# Which biaxial strain in the (110) plane gives the in-plane stress we want for Li2GaPt (F-43m)

For Li2GaPt (F-43m) we search for the biaxial strain in the (110) plane that gives an in-plane stress of -4.4 GPa within 0.7 GPa. Each run is a PBEsol calculation in VASP 6.6.1. Runs are possible only at -3, -1.5, +1.5 and +3 %.

A first calculation at -1.5 % yields -3.0 GPa.

Our last value was too high, and since more stretching needs more tensile stress, we know where to look next. The run at -3 % gives -6.6 GPa. The search ends without a match. The target of -4.4 GPa lies between the results for -3 % and -1.5 %, which are neighbouring settings, but neither result is within the tolerance. The closer one is -1.5 %, with -3.0 GPa. A straight line between the two results reaches the target at about -2.1 %.